For Ta2NbCo9 (P-3m1), the question is which pressure gives a volume per atom of 11.144 Å³ within 0.020 Å³. Each run is a PBEsol calculation in VASP. Calculations are available only at 0, 2.5, 5, 7.5 and 10 GPa.

First run: 2.5 GPa, giving 11.424 Å³. So far the value is too high. It is known that pressure lowers the volume per atom. Accordingly 7.5 GPa is tried next and yields 11.230 Å³. A straight line through the last two runs reaches the target at about 9.7 GPa. The nearest available setting, 10 GPa, gives 11.139 Å³. This satisfies the tolerance. No more settings are tried.